### The mean nearest-neighbour distance of Ni3PdGe4 (Pm) versus the biaxial strain in the (010) plane, and where it meets the target

Here the goal is a mean nearest-neighbour distance of 2.3554 Å for Ni3PdGe4 (Pm), within 0.0005 Å, and the setting to vary is biaxial strain in the (010) plane. All runs use PBEsol in Quantum ESPRESSO. Settings other than -2.4, -1.6, -0.8 and 0 % could not be run, so only those values are covered.

The first run, at 0 %, gives 2.3627 Å.

Given that stretching a crystal usually moves its atoms apart and that the result is too high, −0.8 % is next. That run returned 2.3592 Å.

Based on a straight line through the previous two runs, about −1.67 % should do it. Running at −1.6 %, the nearest option, gives 2.3556 Å.

That matches 2.3554 Å within tolerance, so the search is done.